# Screening of crystals of two elements for a target longitudinal speed of sound

I wanted to find out which of 10 crystals of two elements had a longitudinal speed of sound of 4.6 km/s, within 0.2 km/s. The candidates were calculated one at a time with PET-OMAD-S in UPET.

For each candidate, the mean nearest-neighbour distance was known from earlier calculations. The values were as follows.

```
candidate,mean nearest-neighbour distance (Å)
BaSi2 (CdI2 type),2.70
K2S3 (Pnma),2.51
Sc3Hf (P-6m2),3.12
Mn3Fe (Cu3Au type),2.44
CaF2 (Pnma),2.30
BeS (zinc blende),2.10
LiCu (P4/mmm),2.52
SiC (zinc blende),1.89
Sn3N4 (I-43d),2.06
PdO (P4_2/mmc),2.02
```

The choice was guided by earlier results for crystals of two elements, in which a larger mean nearest-neighbour distance was mostly found together with a lower longitudinal speed of sound.

First, Mn3Fe was calculated, giving a longitudinal speed of sound of 7.0 km/s.

To bring the value down, a candidate with a larger mean nearest-neighbour distance was needed. The choice was BaSi2, at 2.70 Å, and its result was 4.7 km/s.

This was the crystal that was being looked for, so the search ended.